The search covers 12 crystals of space group P2_1/c, looking for one with a minimum direct gap of 1.397 eV, within 0.070 eV. Each candidate is calculated separately with PBE in CP2K. The atomic positions and cell shapes were taken from PBEsol relaxations done beforehand. The mean atomic masses of all candidates are known from the start:

```
candidate  mean atomic mass (u)
HgPdO2                     84.8
SrCrO4                     33.9
HfZn2SnO6                  52.4
TaNO                       70.3
YScAl2O6                   28.4
AgP2                       56.6
HgPtO2                    106.9
La2Se2O                    90.4
CsInSe3                    96.9
OsSbSe                    130.3
BaPTe3                    110.2
YScGa2O6                   36.9
```

Within crystals of space group P2_1/c, earlier results link a higher mean atomic mass to a smaller minimum direct gap in most cases. That link steers the choice.

The first candidate is OsSbSe, with a minimum direct gap of 1.275 eV. The result is too low. Aiming higher, we pick a candidate with a lower mean atomic mass, namely BaPTe3 with 110.2 u, and obtain 1.043 eV. Against the rule of thumb, BaPTe3 takes us further from the target. The mean atomic mass is evidently not the only thing that counts, and the search continues. Since the result is too low, the search turns to CsInSe3, whose mean atomic mass is lower at 96.9 u. Its result is 1.402 eV. This crystal meets the target, and the search stops here.